Which of these 11 crystals that contain vanadium comes to a formation energy of −1.257 eV/atom within 0.040 eV/atom? Candidates are taken one at a time, with r2SCAN calculations in the unnamed code.

Each candidate's mean atomic mass is already on hand and is given in the table below.

<table>
<tr><th>candidate</th><th>structure</th><th>mean atomic mass (u)</th></tr>
<tr><td>Ta2VCN2</td><td>Pm</td><td>75</td></tr>
<tr><td>VMoGe3As</td><td>Cm</td><td>73</td></tr>
<tr><td>VSiGe</td><td>I4mm</td><td>51</td></tr>
<tr><td>VCrAs2</td><td>Pmc2_1</td><td>63</td></tr>
<tr><td>V3WSi2</td><td>Fmm2</td><td>65</td></tr>
<tr><td>ZrV2CN2</td><td>P3m1</td><td>39</td></tr>
<tr><td>Ca2VO4</td><td>I4/mmm</td><td>28</td></tr>
<tr><td>Sc3V3N8</td><td>P-6</td><td>29</td></tr>
<tr><td>VMoN2</td><td>Pmm2</td><td>44</td></tr>
<tr><td>VB2</td><td>P6/mmm</td><td>24</td></tr>
<tr><td>TaV3C4</td><td>Pm-3m</td><td>48</td></tr>
</table>

As a guide: in earlier results for crystals that contain vanadium, a higher mean atomic mass usually came with a higher formation energy. The calculation for Ca2VO4, the first candidate, gives −3.063 eV/atom. As the result is below the target, the next candidate should have a higher mean atomic mass. V3WSi2, at 65 u, comes out at −0.407 eV/atom. On a straight line through the last two results, the target would lie at a mean atomic mass of roughly 53 u. Among the remaining candidates VSiGe comes closest, with 51 u. It gives −0.202 eV/atom. VSiGe went the wrong way, contrary to the rule of thumb. Clearly mean atomic mass does not settle the matter on its own, and we carry on. Since that is too high, Sc3V3N8 is run next for its lower mean atomic mass (29 u). It gives −1.233 eV/atom. That is the one. Four runs in all.